Search over strain along [111] under uniaxial stress for a target density in InAs (zinc blende)

Calculations with PBE in CP2K are used to find the strain along [111] under uniaxial stress at which the density of InAs (zinc blende) equals 5.247 g/cm³ to within 0.004 g/cm³. Runs can only be made at the following settings: -1, 0, +1 and +2 %.

At 0 %, the first calculation yields 5.276 g/cm³. Status: the value is too high. It is known that stretching a crystal usually lowers its density. Setting +2 % lies on the side this indicates, and its result is 5.217 g/cm³. By a linear estimate the target lies at about +1.0 %. The nearest setting, +1 %, is run next and gives 5.247 g/cm³. That meets the target of 5.247 g/cm³ within the set tolerance, so no further runs are needed.